# Matching a wanted minimum optical phonon frequency among crystals of space group P3m1

Among 11 crystals of space group P3m1, one is sought whose minimum optical phonon frequency is 73 cm⁻¹, within 3 cm⁻¹. Each candidate is calculated in turn, using MACE-MPA-0 in MACE.

The table below lists the bulk modulus of each candidate. These values come from earlier calculations.

```
candidate   bulk modulus (GPa)
PtSnPbC                     64
Nb6WC2N5                   326
Co3Rh2Ru                   239
CaTiTeO2                    78
NiIrRu2                    289
Si4Ge2PbC3                  74
Zn6TeSe4S                   55
MgZn2HgS4                   58
AlGa5As5P                   73
Al6As3P2N                   85
Al5GaAs3N3                 106
```

Earlier work on crystals of space group P3m1 gives a rule. A higher bulk modulus mostly means a higher minimum optical phonon frequency. The search follows this rule. The first candidate is MgZn2HgS4. Its minimum optical phonon frequency comes out as 31 cm⁻¹. Since this is too low, Co3Rh2Ru is chosen next. Its bulk modulus, 239 GPa, is higher. It gives 73 cm⁻¹. This crystal is the one sought. The search took two runs.